### Biaxial strain in the (001) plane and the Fermi velocity of LuAlNiRe (F-43m)

Calculations with PBEsol, performed in VASP, are used to determine the biaxial strain in the (001) plane at which LuAlNiRe (F-43m) attains a Fermi velocity of 3.75 ×10⁵ m/s, within 0.02 ×10⁵ m/s. Runs are restricted to the settings 0, +1.2, +2.4 and +3.6 %.

The first run, at 0 %, gives 3.98 ×10⁵ m/s. At the limit of the range the value obtained was higher than required. The search therefore moves inward to +2.4 %, for which the calculation gives 3.74 ×10⁵ m/s. This result lies within the tolerance, and the search ended. An interpolation between the runs gives about +2.30 % for exactly 3.75 ×10⁵ m/s.